# Finding the strain along [110] under uniaxial stress that gives CsPbBr3 (cubic perovskite) its wanted transverse strain

The aim is to find the strain along [110] under uniaxial stress at which CsPbBr3 (cubic perovskite) attains a transverse strain of -0.8 %, to within 0.1 %. Calculations with PET-OMAD-S in UPET provide the answer. Runs are available at -3, -1.5, +1.5 and +3 % and at no other settings.

A first run at +1.5 % returns -0.6 %.

The value so far is too high. Since a crystal that is stretched in one direction usually shrinks across it, the search moves to +3 %, which gives -1.2 %. No available setting meets the target. The target of -0.8 % lies between the results for +1.5 % and +3 %, which are neighbours, and +1.5 % comes closest with -0.6 %. Linear interpolation between them places the target near +2.0 %.